The target is a strain normal to the plane of -0.6 % for AlInSbP (R3m), with a tolerance of 0.1 %. Runs with LDA in VASP 6.6.1 are made at different values of the biaxial strain in the (0001) plane until it is met. Runs can be carried out at -2, -1, +1 and +2 %, and at no other setting.

At +2 %, the first calculation gives -1.1 %. Because a crystal that is stretched in a plane usually gets thinner across it, the search can respond to a value that is too low in a definite way. It continues with +1 %. That run gives -0.6 %. This lies within the tolerance of the target, and the search ends.